Tuning the minimum optical phonon frequency of ZnCdO2 (Pmc2_1) by biaxial strain in the (010) plane

The aim was to find the biaxial strain in the (010) plane at which ZnCdO2 (Pmc2_1) has a minimum optical phonon frequency of 59.3 cm⁻¹, to within 0.4 cm⁻¹, using PBEsol calculations in VASP 6.6.1. Calculations are available only at 0, +0.75, +1.5 and +2.25 %, so the answer is limited to these settings.

We started at +1.5 %, which gives 58.3 cm⁻¹. The value is below the target, but a single run gives no direction, so we tried +2.25 % next and obtained 60.1 cm⁻¹. The neighbouring settings +1.5 % and +2.25 % bracket the target of 59.3 cm⁻¹, but both results fall outside the tolerance, and the search stops without a match. The nearest result is 60.1 cm⁻¹ at +2.25 %. Joining the two results by a straight line gives about +1.92 % for the target.